To determine the pressure at which Ti5TlSe8 (C2/m) attains a volume per atom of 21.215 Å³, within 0.050 Å³, a series of PBE calculations was carried out in the unnamed plane-wave code. Only the settings 0, 1, 2 and 3 GPa can be examined, as the runs are restricted to these values.

Starting at 2 GPa, the calculation gives 20.823 Å³. It is known that pressure lowers the volume per atom. As the result so far was too low, the search continued with 0 GPa, yielding 21.581 Å³. According to a linear estimate from the last two runs, the target lies near 1.0 GPa. At 1 GPa, the nearest setting available, the calculation yields 21.181 Å³. This lies within the tolerance, and the search ended there.